# Locating the biaxial strain in the (0001) plane at which Co4Ni2Rh (R3m) reaches a target density of states near the Fermi level

Using PBE in the unnamed code, we look for the biaxial strain in the (0001) plane at which the density of states near the Fermi level of Co4Ni2Rh (R3m) equals 1.307 states/eV per atom to within 0.004 states/eV per atom. Keep in mind that calculations can be run only at -1.5, 0, +1.5 and +3 %, so the answer has to be one of these settings.

The first run, at 0 %, gives 1.253 states/eV per atom. Too low so far. We need a second point to see the trend, and a run at −1.5 % gives 1.228 states/eV per atom. A linear estimate from the last two runs puts the target near +3.2 %. We run at +3 %, the closest setting available, and get 1.310 states/eV per atom. That is close enough to the target of 1.307 states/eV per atom, and the search stops after three runs.